Goal: find which of 9 single layers that contain selenium has a maximum atomic spin moment of 3.024 μB, within 0.100 μB. The maximum atomic spin moment is calculated for one candidate at a time with PBEsol in the unnamed code.

Earlier calculations give the mean nearest-neighbour distance of every candidate:

```
candidate   mean nearest-neighbour distance (Å)
ReW2MoSe8                                2.5130
LaNdSe6                                  2.8649
VW2Se3S3                                 2.4043
Mn2SbPSe6                                2.4087
ReW2MoSeS7                               2.3977
Mn2TeSe                                  2.3991
VCr2Te4Se2                               2.5221
Fe2TeSe                                  2.4054
ZrVTeSe3                                 2.5675
```

Among single layers that contain selenium, a larger mean nearest-neighbour distance has mostly gone with a larger maximum atomic spin moment in earlier results, so that guides which candidate to try.

Starting with VCr2Te4Se2: 2.240 μB.

To raise the result, the next crystal has a larger mean nearest-neighbour distance: ZrVTeSe3, at 2.5675 Å. Its calculation gives 1.125 μB.

For ZrVTeSe3 the value moved away from the target, against the rule of thumb. The mean nearest-neighbour distance alone does not decide, and the search continues. Since the value is too low, LaNdSe6 is tried next for its larger mean nearest-neighbour distance of 2.8649 Å. It gives 2.992 μB.

That matches the target of 3.024 μB within the tolerance. Search done after three runs.